Goal: find the biaxial strain in the (110) plane at which TiCu (P4/nmm) has an in-plane stress of 7.025 GPa, give or take 0.900 GPa. Method: r2SCAN+D3(BJ) in the unnamed code. The runs are limited to the following settings: -3, -1.5, +1.5 and +3 %.

Starting at -1.5 % gives -4.873 GPa.

The value so far is too low. Since more stretching needs more tensile stress, the next run goes to +3 %, which gives 7.541 GPa.

This one is inside the tolerance, and the search ends with two runs.